Sought here is the strain along [100] under uniaxial stress at which Ga3In2As3N2 (Imm2) attains a uniaxial stress of -1.1 GPa, within 0.1 GPa, as calculated with PBE in VASP. At present, runs can be set up at -1, -0.5, +0.5 and +1 % only.

The search begins at -0.5 %, which gives -0.6 GPa.

So far the value is too high. Since more stretching needs more tensile stress, the next setting lies on the side that corrects this, and -1 % gives -1.1 GPa. This lies within the tolerance, and the search ends here.